Value of the strain along [001] under uniaxial stress for a chosen volume per atom in Sr3Zr2HfO9 (P4/mmm)

For Sr3Zr2HfO9 (P4/mmm), the strain along [001] under uniaxial stress is sought at which the volume per atom comes to 14.34 Å³ within 0.01 Å³. The runs use revTPSS in VASP. Calculations are available only at the following settings: -1, 0, +1 and +2 %.

The search begins at 0 %, with a result of 14.25 Å³. Because stretching a crystal usually gives it more volume and the value so far is too low, +2 % is the setting to try next. It gives 14.44 Å³.

The last two runs, joined by a straight line, meet the target at about +0.9 %. The run at +1 %, the nearest available, gives 14.34 Å³. The target of 14.34 Å³ is thus met within the tolerance, and the search stops here.